Which of 9 crystals of four elements has a minimum direct gap of 2.1 eV, within 0.1 eV? We calculate the minimum direct gap one candidate at a time with rVV10 in VASP 6.6.1. The structures come from a prior relaxation with PBE. The table below lists the known mean atomic mass of each candidate.

```
candidate    structure  mean atomic mass (u)
La2MgTiO6       P2_1/c                  44.6
GePbB2O6           R-3                  39.7
Na2TaNbO6          R-3                  41.6
Sc2GeTe2Se2       Imm2                  82.2
Sc2GeTe3Se        Imm2                  89.2
ZnCdGe2O4           Cm                  48.4
Sr2Zr2Se5O        Amm2                  76.9
ZrCdB2O6           R-3                  32.1
La2SbClF2         P4mm                  78.8
```

Earlier results on crystals of four elements guide the search. In that group, crystals whose mean atomic mass is higher mostly have a smaller minimum direct gap.

The first candidate is ZrCdB2O6, and its minimum direct gap comes out as 4.2 eV.

Since the value is too high, we choose ZnCdGe2O4, with a higher mean atomic mass of 48.4 u, and obtain 1.4 eV.

A linear estimate from the last two results suggests a mean atomic mass of roughly 44.3 u. The closest remaining candidate is La2MgTiO6 (44.6 u), which yields 3.2 eV.

We now compare the remaining candidates with the range that the search rule and the results define: a mean atomic mass between 44.6 u and 48.4 u. None of them lies inside it, and the search closes here. The nearest value so far is 1.4 eV, for ZnCdGe2O4.